For ZrRu3C (Pm-3m), the question is which pressure yields a volume per atom of 13.573 Å³, within 0.020 Å³. The answer is sought through PET-OMat-S calculations performed with UPET. The admissible settings are limited to 0, 2, 4 and 6 GPa.

The search begins at 0 GPa, which gives 13.687 Å³. At this stage the result is too high. It is known that pressure lowers the volume per atom. The search therefore moves to 4 GPa, where the value is 13.476 Å³. A linear estimate from the last two results places the target near 2.2 GPa. At 2 GPa, the closest setting available, the value is 13.579 Å³. The target is thereby reached within the tolerance, which ends the search after a total of three runs.